Goal: among 10 crystals of three elements, one with an effective electron mass of 0.166 mₑ, within 0.020 mₑ. I run r2SCAN in VASP on the candidates one after the other. I collected the minimum direct gap of the candidates from earlier calculations:

| candidate | structure | minimum direct gap (eV) |
|---|---|---|
| Ga7As6P | R3 | 1.14 |
| CaHf2O5 | Cmcm | 5.39 |
| AgNbO3 | Fd-3m | 1.89 |
| AgBO2 | I-42d | 2.05 |
| Sc3AlN4 | Imm2 | 2.31 |
| Ga2CdS4 | spinel | 2.16 |
| Al3GaSe6 | Cm | 1.47 |
| K3InF6 | Fm-3m | 6.28 |
| Cd2PbS3 | P-3m1 | 1.71 |
| Si3SnO8 | P3 | 4.20 |

Among crystals of three elements, a larger minimum direct gap has mostly gone with a larger effective electron mass in earlier results, so I let that guide the choice.

1. First run: AgNbO3, with an effective electron mass of 0.462 mₑ.
2. The result is above the target, so I picked Al3GaSe6, with a smaller minimum direct gap of 1.47 eV. Result: 0.161 mₑ.

That matches 0.166 mₑ within tolerance, so I have my crystal.